For LaAgPb5 (P4/mmm), we search for the biaxial strain in the (001) plane that gives a volume per atom of 28.949 Å³ within 0.020 Å³, using PBEsol in VASP 6.6.1. The data set contains runs at -0.75, 0, +0.75 and +1.5 % only.

At 0 %, the first calculation yields 28.667 Å³.

Because the value is too low and stretching a crystal usually gives it more volume, the search chooses +1.5 % next. That run returns 28.947 Å³.

This lies within the tolerance, so the search stops.